This entry searches 13 films that contain gallium for an ionisation energy of 6.1 eV, allowing a deviation of 0.1 eV. Each candidate is calculated separately with PBE in CP2K 2026.2. Structural relaxation preceded these calculations and was carried out with PBEsol.

The band gap of each candidate, known from earlier calculations, is listed in the table below.

```
candidate,crystal structure,film,band gap (eV)
MgGaInO4(11-20),R3m,8.4 Å,1.83
GaAlN2(11-20),R3m,6.3 Å,2.08
Ga2AsP(11-20),P3m1,3.9 Å,1.89
Ga3In2As5(100),C2,9.2 Å,0.70
GaIn4SbAs4(11-20),R3m,8.6 Å,0.89
Y2ScGaN4(11-20),R3m,8.2 Å,0.67
GaIn2P3(100),Imm2,8.1 Å,1.34
ScGaO3(100),C2/m,6.3 Å,3.70
Al4GaSbAs4(11-20),R3m,8.2 Å,0.91
GaBSb2(11-20),R3m,8.0 Å,0.36
AlGaO3(11-20),R3c,4.9 Å,2.05
Sc2GaN3(10-10),P-3m1,8.1 Å,0.82
YGaO3(001),C2/m,12.0 Å,1.90
```

The choice follows a trend seen in earlier results for films that contain gallium, in which a larger band gap mostly goes with a higher ionisation energy.

Starting with YGaO3(001), one obtains an ionisation energy of 6.6 eV. A smaller band gap is called for, as the last value was too high. For GaIn2P3(100), with a band gap of 1.34 eV, the calculation gives 5.3 eV. A straight line through the preceding two results points to a band gap of about 1.68 eV. The candidate nearest this value is MgGaInO4(11-20) (1.83 eV), for which 6.1 eV is obtained. This value agrees with the target of 6.1 eV within the tolerance, so this crystal is the one sought.